In this exercise we look for the share of Cd replaced by Zn at which Cd2TeSe (P3m1) has a lattice parameter c of 6.867 Å, within 0.020 Å. The calculations are done with PBEsol in Quantum ESPRESSO 7.5. In this exercise the calculations can be carried out only at the settings 0, 33.3, 50, 83.3 and 100 %, so the answer must be chosen from among these values.

At 0 %, the starting point, the result is 7.290 Å. The first run sat at the very edge of the available settings, and its value came out too high. That leaves only one direction in which to move, so the next run uses 50 %. The result is 7.045 Å. Drawing a straight line through the last two results, we expect the target near 86 %. We therefore run at 83.3 %, the closest setting available, and obtain 6.862 Å. This is within the tolerance of the target, so the search ends here.